Which shear strain between [100] and [010] puts the mean nearest-neighbour distance of NbW2CN2 (C2) at 2.192 Å, within 0.001 Å? Calculations with PET-OMat-S in UPET settle it. Runs are only available at 0, +0.75, +1.5 and +2.25 %.

At +0.75 % the result is 2.204 Å. That is too high, and one run doesn't tell which way to go, so I tried +2.25 %: 2.192 Å. That is close enough, so the search stops after two runs.